This memo records a search among 10 crystals of space group Amm2 for a density of states near the Fermi level of 0.186 states/eV per atom within 0.010 states/eV per atom, calculating one candidate at a time with PBE in VASP 6.6.1.

Mean nearest-neighbour distance for each candidate, from earlier calculations:

```
candidate    mean nearest-neighbour distance (Å)
Ga2In2SbN3                                 2.106
Na2Ta2P3Cl3                                2.601
Si2Ge3Pb2C                                 2.267
NbFePb2O6                                  2.040
TiNiSi4                                    2.466
Zr2CoAg                                    2.652
TaCr2CN2                                   2.091
Al5CoNi3Ru                                 2.499
GePb4C3                                    2.390
Li4SiSnAs4                                 2.567
```

Within crystals of space group Amm2, earlier results link a larger mean nearest-neighbour distance to a higher density of states near the Fermi level in most cases. The selection relies on this. The search starts with Al5CoNi3Ru, which gives 0.467 states/eV per atom. The result is above the target, so the next candidate has a smaller mean nearest-neighbour distance: Ga2In2SbN3, at 2.106 Å. It gives 0.190 states/eV per atom. This crystal meets the target of 0.186 states/eV per atom within tolerance. The search ends after two runs.